At what pressure does the density of ZrTiPb2O6 (P4/mmm) reach 8.506 g/cm³ within 0.020 g/cm³? Runs with PBEsol in VASP settle this. Calculations are available only at 0, 2.5, 5 and 7.5 GPa, so the answer must be chosen from these settings.

A first calculation at 0 GPa yields 8.176 g/cm³.

The value so far is too low. Since pressure raises the density, the next run uses 5 GPa, which gives 8.398 g/cm³.

A straight line through the last two runs reaches the target near 7.4 GPa. The nearest available setting, 7.5 GPa, gives 8.502 g/cm³.

The target is reached at 7.5 GPa, where the value is 8.502 g/cm³. In all, three runs were needed.